We have 14 crystals of three elements and want one with a density of 8.2 g/cm³, within 0.2 g/cm³. The density is calculated for one candidate at a time, with PBE using VASP 6.6.1. The following table lists the candidates together with their mean atomic mass, which is already known.

| candidate | structure | mean atomic mass (u) |
|---|---|---|
| La2LuN3 | P-3m1 | 82 |
| MgTi2N3 | P-3m1 | 27 |
| Lu2ScN3 | P-6m2 | 73 |
| Sn2TeO3 | P6mm | 69 |
| BaAg2F6 | P1 | 52 |
| Be2H3Br | R-3m | 17 |
| Zn3SnO3 | P1 | 52 |
| Sc2As3Se3 | P-62m | 69 |
| NbSiO4 | P6/mmm | 31 |
| Al3Co2Ru | P4/mmm | 50 |
| HfCuSi3 | P4mm | 65 |
| MgSnN | P2_1/m | 52 |
| Mg3Te2O | P4/mmm | 57 |
| LiAl2O3 | R32 | 18 |

In earlier results for crystals of three elements, the mean atomic mass and the density have mostly risen together, so that a higher mean atomic mass usually means a higher density. We follow this pattern when choosing the next candidate.

For the first candidate, MgSnN, the density is 5.6 g/cm³.

As the value falls short of the target, a crystal with a higher mean atomic mass is chosen next. This is La2LuN3, at 82 u, and the result is 8.1 g/cm³.

That is close enough to 8.2 g/cm³, and the search ends with this crystal.